Which biaxial strain in the (001) plane gives CoNi6PtSi8 (Pm) the density we want?

Using PBEsol in VASP 6.6.1, I look for the biaxial strain in the (001) plane at which the density of CoNi6PtSi8 (Pm) equals 7.27 g/cm³, within 0.01 g/cm³. For this exercise, runs are possible at -3, -2, -1 and 0 % only.

Starting at 0 %, I obtain 7.09 g/cm³. With the value too low, I look at what we know: stretching a crystal usually lowers its density. This points me to −1 %, and that run gives 7.15 g/cm³.

I fit a straight line to the last two runs and read off about −3.0 %. The run at −3 %, the nearest available setting, gives 7.27 g/cm³. This is within the tolerance of the target, so I stop here after three runs.